To find the share of Ga replaced by Al at which GaP (wurtzite) has an electronic permittivity of 9.56 within 0.07, runs at several settings are calculated with PBE in VASP. Calculations are available only at 33.3, 66.7, 83.3 and 100 %.

A first run at 100 % yields 8.20. The search began at the end of the range of settings, where the result came out too low. This leaves settings on one side only. With 83.3 % the calculation gives 8.54. On a straight line through the last two runs, the target falls at roughly 33 %. The next run is therefore at 33.3 %, which gives 9.56. That is close enough to the target of 9.56, and the search stops here.

Each of the runs described so far appears in the table below, in the order in which it was carried out.

```
share replaced (%),electronic relative permittivity
100,8.20
83.3,8.54
33.3,9.56
```